# Net spin moment per atom among films with (10-10) faces that contain tellurium

The aim is to identify, among 11 films with (10-10) faces that contain tellurium, a crystal whose net spin moment per atom is 0.97 μB within 0.04 μB. Calculations with PBE in VASP 6.6.1 are performed on one candidate at a time. The table below lists the mean nearest-neighbour distance of every candidate, taken from earlier calculations.

| candidate | crystal structure | film | mean nearest-neighbour distance (Å) |
|---|---|---|---|
| CrTe(10-10) | NiAs type | 10.7 Å | 2.834 |
| MnCdTe2(10-10) | P-3m1 | 14.7 Å | 2.907 |
| Cr3Ge3Te4S2(10-10) | – | 11 Å, S at the surface | 2.609 |
| MnZnTe2(10-10) | – | 11 Å, Te at the surface | 2.834 |
| FeTe(10-10) | NiAs type | 14.3 Å | 2.574 |
| Mn3Zn3Te4S2(10-10) | – | 11 Å, S at the surface | 2.561 |
| CrGeTe2(10-10) | P-3m1 | 10.8 Å | 2.825 |
| Ti3TeS2(10-10) | – | 8 Å, Te at the surface | 2.461 |
| MnNiTe2(10-10) | P-3m1 | 10.5 Å | 2.655 |
| Mn3Zn3Te4Se2(10-10) | – | 11 Å, Se at the surface | 2.782 |
| MnTe(10-10) | NiAs type | 11.0 Å | 2.808 |

Earlier results for films with (10-10) faces that contain tellurium show that those with a larger mean nearest-neighbour distance mostly have a larger net spin moment per atom, and this tendency guides the choice of candidates.

The initial candidate, MnTe(10-10), gives a value of 2.07 μB.

Since the value exceeds the target, the search turns to a crystal with a smaller mean nearest-neighbour distance, namely Ti3TeS2(10-10) (2.461 Å). The result is 0.28 μB.

According to a straight line through the two most recent results, the target corresponds to a mean nearest-neighbour distance of about 2.595 Å. The candidate closest to this value is Cr3Ge3Te4S2(10-10), with 2.609 Å, and it produces 1.00 μB.

This crystal is therefore the one sought, and the search concludes.